Finding the pressure that gives MgZnO2 (P-4m2) a wanted volume per atom

Question: at what pressure is the volume per atom of MgZnO2 (P-4m2) equal to 11.6 Å³, within 0.1 Å³? Method: PBE+D3(BJ)-ATM calculations with the unnamed code. Only the settings 0, 5, 10 and 15 GPa are available for runs.

The search begins at 0 GPa, which gives 12.0 Å³.

Because pressure lowers the volume per atom, a value that is too high points to 5 GPa. That run gives 11.6 Å³.

That is close enough to 11.6 Å³, so we stop.